Which of these 10 crystals of space group Immm reaches a formation energy of -1.682 eV/atom within 0.080 eV/atom? Running them in turn with PBEsol in Quantum ESPRESSO 7.5.

Known mean atomic mass for each candidate:

```
candidate  mean atomic mass (u)
Co2Pd                     74.76
MnNi5PtRu                 80.57
Na2TiO3                   23.64
Mg3Cd2O5                  37.77
Cd2HgF6                   59.93
BaS2                      67.15
Ti4WN5                    44.53
Y3Sb2P                    90.20
VCrB4                     24.36
Zr2VN3                    45.90
```

Earlier results on crystals of space group Immm: mean atomic mass and formation energy mostly rise together. A higher mean atomic mass usually means a higher formation energy. This guides which candidate to try. Began with Mg3Cd2O5, which gives -2.036 eV/atom. This is below the target, so a crystal with a higher mean atomic mass is next: Zr2VN3, with 45.90 u. It gives -1.627 eV/atom. The crystal we looked for is found. The search ends.